**Biaxial strain in the (0001) plane required for a target density of GaCuO2 (P6_3/mmc)**

Calculations with PBE in VASP determine the biaxial strain in the (0001) plane at which the density of GaCuO2 (P6_3/mmc) comes to 5.814 g/cm³, within 0.010 g/cm³. Calculations are available only at -1, 0, +1 and +2 %.

A first run at 0 % yields 6.001 g/cm³. With the value too high and given that stretching a crystal usually lowers its density, the next run uses +1 %. It gives 5.906 g/cm³.

By a straight line through the last two results, the target lies at about +2.0 %. Run at the nearest setting, +2 %: 5.815 g/cm³. The target 5.814 g/cm³ is met within the tolerance, which ends the search after three runs.